The target is a density of 4.54 g/cm³ for TiS (NiAs type), with a tolerance of 0.01 g/cm³. The setting to be varied is the biaxial strain in the (10-10) plane. All runs use MACE-MPA-0 in MACE. The choice of setting is limited. A run can be made at -2.4, -1.6, -0.8 and 0 % only.

We begin at 0 %. The result is 4.47 g/cm³.

So far the result is too low. It is known that stretching a crystal usually lowers its density. The search therefore moves to -1.6 %. The value there is 4.54 g/cm³.

At -1.6 %, the result of 4.54 g/cm³ is acceptable. The search is complete.